## A target effective hole mass among crystals of space group I-42m that contain oxygen

Among 11 crystals of space group I-42m that contain oxygen, one with an effective hole mass of 0.398 mₑ is sought, within 0.040 mₑ. The candidates are calculated one by one with r2SCAN in GPAW. Previously calculated values of the band gap are shown below. Each row is one candidate.

| candidate | band gap (eV) |
|---|---|
| SrZrAl2O6 | 3.262 |
| Zr2HfTiO8 | 3.869 |
| BaHfAl2O6 | 3.859 |
| MgZn3O4 | 1.850 |
| SrTiAl2O6 | 1.720 |
| CaZr2PbO6 | 3.790 |
| Zn2AgBO4 | 0.926 |
| SrHfAl2O6 | 3.674 |
| Zn3CdO4 | 0.693 |
| ZrHf2TiO8 | 3.818 |
| K3TaO8 | 3.862 |

Earlier results for crystals of space group I-42m that contain oxygen show a trend. Those with a larger band gap mostly have a larger effective hole mass. This trend guides the choice of candidates.

For Zr2HfTiO8, the first candidate, the effective hole mass is 1.672 mₑ. This lies above the target. Next is SrTiAl2O6, whose band gap is smaller, at 1.720 eV. Its result is 1.065 mₑ. The result is above the target. The next candidate should have a smaller band gap. That is Zn3CdO4, at 0.693 eV, which gives 0.389 mₑ. The search is complete after three runs. This crystal meets the target.